Maximum zone-centre phonon frequency without LO shift of MgSiO3 (R-3) as a function of strain along [0001] under uniaxial stress

Target: a maximum zone-centre phonon frequency without LO shift of 769 cm⁻¹ (within 1 cm⁻¹) for MgSiO3 (R-3). The strain along [0001] under uniaxial stress is varied and each setting is calculated with PET-OMat-S in UPET. The entries for this crystal cover -2, -1, 0, +1 and +2 % and no other settings.

The first run, at 0 %, gives 762 cm⁻¹. The value is below the target. With one point the direction is unknown, so the next run is at +2 %, giving 747 cm⁻¹. Drawing a straight line through the last two runs puts the target near −0.9 %. The closest available setting is −1 %, which gives 769 cm⁻¹. The result meets the target of 769 cm⁻¹ within the tolerance. The search is complete.

In the following table, the runs are listed in the order in which they were carried out.

```
strain (%)  max. phonon at Γ, no LO shift (cm⁻¹)
0                                            762
2                                            747
−1                                           769
```